Calculations in UPET with PET-OMAD-S are used here. They should find the strain along [100] under uniaxial stress at which CaGa2S4 (Cccm) reaches a transverse strain of -0.392 %, within 0.040 %. Only a limited set of settings is available. It consists of -1.5, -0.75, +0.75 and +1.5 %.

Run one is at -1.5 %. It yields 0.363 %. Here the result is too high. It is known that a crystal that is stretched in one direction usually shrinks across it. Following this, we try +0.75 %. It yields -0.187 %.

By a straight line through the last two points, the target lies at about +1.59 %. The run at +1.5 %, the nearest setting, gives -0.373 %. This is within the tolerance. The search ends.